### Tuning the lattice parameter a of Ag3Sb (Cu3Au type) by pressure

This section determines, by PBEsol calculations in Quantum ESPRESSO 7.5, the pressure that brings the lattice parameter a of Ag3Sb (Cu3Au type) to 4.048 Å within 0.009 Å. Only the settings 0, 5, 10, 15 and 20 GPa can be computed.

Starting at 0 GPa, the result is 4.204 Å.
It is known that pressure usually shortens the lattice parameters. With the present value too high, the next run uses 10 GPa and gives 4.095 Å.
Assuming a straight line through the last two results, the target lies near 14.3 GPa. The run is made at the closest available setting, 15 GPa, and gives 4.054 Å.
The result lies within the tolerance, so the search ends here.